At which strain along [11-20] under uniaxial stress does the uniaxial stress of ZnTe (wurtzite) reach 0.63 GPa, within 0.10 GPa? Calculations with LDA in SIESTA answer this. The choice of setting is restricted to -2, -1, +1 and +2 %.

The search begins at -2 %, giving -1.30 GPa. So far the value is too low, and more stretching needs more tensile stress. This points to +1 %, which gives 0.60 GPa. The result is within the tolerance, so the search stops here, after two runs.